Among 11 crystals that contain phosphorus, we look for one with a maximum zone-centre phonon frequency without LO shift of 476.60 cm⁻¹, within 40.00 cm⁻¹. The maximum zone-centre phonon frequency without LO shift is calculated for one candidate at a time with r2SCAN+rVV10 in the unnamed code. The table below gives the mean nearest-neighbour distance for each candidate, taken from earlier calculations.

| candidate | structure | mean nearest-neighbour distance (Å) |
|---|---|---|
| LiMg2P2 | I4/mmm | 2.6948 |
| AlGaPN | P3m1 | 2.0306 |
| ScPbPBr2 | P-6m2 | 2.8280 |
| GaAsP2S6 | R3 | 2.1838 |
| AsPO4 | Pnma | 1.5789 |
| In3As2P | Imm2 | 2.5786 |
| GaAsP2Se6 | R3 | 2.3374 |
| BP | Fmm2 | 1.8476 |
| LiCd2P2 | I4/mmm | 2.6874 |
| Pb3BPO3 | P6_3/mmc | 2.0347 |
| GaAsP2Te6 | R3 | 2.5371 |

For crystals that contain phosphorus, earlier results suggest a useful rule: where the mean nearest-neighbour distance is larger, the maximum zone-centre phonon frequency without LO shift is mostly lower. This helps decide which candidate to try.

For GaAsP2Te6, tried first, the maximum zone-centre phonon frequency without LO shift is 409.28 cm⁻¹. Too low, so we move to a smaller mean nearest-neighbour distance. The choice is GaAsP2Se6, whose mean nearest-neighbour distance is 2.3374 Å, and its result is 471.41 cm⁻¹. The target of 476.60 cm⁻¹ has now been reached closely enough, and this crystal ends the search after two runs.